Among 12 crystals that contain molybdenum, one with a density of 10.0 g/cm³ (tolerance 0.2 g/cm³) is sought. Each candidate is calculated in turn with WC in SIESTA. Candidates with their known mean atomic mass:

| candidate | mean atomic mass (u) |
|---|---|
| WMoN2 (P-3m1) | 77 |
| MoB (Cmcm) | 53 |
| HfTiW2Mo2 (Imm2) | 131 |
| TiMoN (Imma) | 53 |
| ZrTi2MoSi4 (Pmmm) | 49 |
| TiMoN2 (P6_3/mmc) | 43 |
| Nb3Mo2CN4 (Amm2) | 54 |
| VMo (CsCl type) | 73 |
| Nb2WMo (Pmm2) | 116 |
| NbW2MoC4 (Pmm2) | 76 |
| NbWMo2 (P2/m) | 117 |
| NiMo (P2/m) | 77 |

Guide: for crystals that contain molybdenum, earlier results show a higher density mostly where the mean atomic mass is higher.

First: VMo, giving 8.6 g/cm³. Below the target, so a higher mean atomic mass is needed: NiMo, at 77 u, gives 9.9 g/cm³. The result meets 10.0 g/cm³ within the tolerance, and this crystal is the one looked for.